Calculations with PBEsol in Quantum ESPRESSO 7.5 are used to locate the pressure at which the density of KLaZr2O6 (P4/mmm) reaches 5.76 g/cm³ to within 0.02 g/cm³. Runs are limited to 0, 2.5, 5 and 10 GPa, and no intermediate settings are available.

At 2.5 GPa, the starting point, the result is 5.54 g/cm³. So far the value is too low. It is known that pressure raises the density. The search therefore moves to 5 GPa, which gives 5.61 g/cm³.

A straight line through the last two runs reaches the target at about 10.4 GPa. The nearest available setting is 10 GPa, which gives 5.76 g/cm³. With this, the target of 5.76 g/cm³ is met within the tolerance, and the search stops here.